**Locating a specified electron affinity among sheets that contain iodine**

Among 10 sheets that contain iodine, the search looks for one with an electron affinity of 1.24 eV, within 0.06 eV. Each candidate is calculated separately with r2SCAN in VASP 6.6.1. Earlier calculations give the band gap of each candidate, listed below.

```
candidate  band gap (eV)
TaIBrO             1.278
AuI                2.271
Cd2I2BrCl          2.978
NbS2I2             1.748
HgI2               2.211
BiI3               2.921
CaI2               4.408
GeSnPI             1.204
BiSbI6             2.572
KI                 4.797
```

The choice of candidate follows a trend from earlier results for sheets that contain iodine: where the band gap is larger, the electron affinity is mostly smaller.

For AuI, the first candidate, the result is 2.84 eV.

With the value too high, KI follows, with a larger band gap of 4.797 eV. It yields 1.24 eV.

This crystal meets the target of 1.24 eV, found after two runs.